Finding the pressure that gives Hf2SN2 (P-3m1) a chosen isotopically pure lattice thermal conductivity at 300 K

Calculations with PET-OMAD-S in UPET seek the pressure at which the isotopically pure lattice thermal conductivity at 300 K of Hf2SN2 (P-3m1) equals 26.1 W/(m K), within 0.6 W/(m K). Calculations are available only at 0, 3, 6, 9 and 12 GPa.

At 6 GPa, the first result is 20.7 W/(m K). This lies below the target. To find the direction, a run at 9 GPa follows. It yields 23.3 W/(m K).

A linear estimate from the last two runs puts the target near 12.2 GPa. The closest setting is 12 GPa, which gives 25.9 W/(m K). This is within the tolerance, and the search ended.